## Finding the biaxial strain in its plane that gives WSeS (single layer) a chosen mean nearest-neighbour distance

The mean nearest-neighbour distance of WSeS (single layer) is to be brought to 2.4514 Å, within 0.0020 Å, by choosing the biaxial strain in its plane. GFN1-xTB calculations in tblite are used. Runs can be made at -2.4, -1.2, 0, +1.2 and +2.4 % only.

The first run, at 0 %, gives 2.4561 Å. So far the value was too high. The search moved to -2.4 % because stretching a crystal usually moves its atoms apart. This run gave 2.4411 Å. A straight line through the last two runs reaches the target at about -0.8 %. The nearest available setting is -1.2 %. It gives 2.4483 Å. The search ended without a suitable setting. The settings -1.2 % and 0 % are neighbours, and the target lies between their results. Neither result is within the tolerance. The closest is -1.2 %, with 2.4483 Å. Linear interpolation places the target of 2.4514 Å at about -0.7 %.